# Selecting one of the crystals that contain molybdenum by its longitudinal speed of sound

Out of 9 crystals that contain molybdenum we seek one whose longitudinal speed of sound is 4.6 km/s to within 0.1 km/s, computing the longitudinal speed of sound for one candidate at a time with PET-OMAD-S in UPET.

Before the search starts, the mean nearest-neighbour distance of the candidates is already available from earlier calculations. The values are collected here.

| candidate | structure | mean nearest-neighbour distance (Å) |
|---|---|---|
| ZrHfTi2MoN5 | Cm | 2.1208 |
| HfMo2 | cubic Laves | 2.8026 |
| NiRu2Mo | P-6m2 | 2.5886 |
| Pt5Mo | P-62m | 2.7281 |
| Li2MoO4 | spinel | 1.8746 |
| ZrMoN2 | R-3m | 2.2001 |
| HfMoCO | P3m1 | 2.2018 |
| Mo3B2C | Amm2 | 1.8833 |
| Zr2TiMoSi8 | Amm2 | 2.5221 |

In earlier results for crystals that contain molybdenum, those with a larger mean nearest-neighbour distance mostly had a lower longitudinal speed of sound. This trend is used to decide which candidate to try next.

1. ZrMoN2 is calculated first, and its longitudinal speed of sound is 6.9 km/s.
2. Because the last result exceeds the target, HfMo2 is taken next for its larger mean nearest-neighbour distance of 2.8026 Å. Its result is 4.6 km/s.

That is within the tolerance, so this is the crystal the search was meant to find.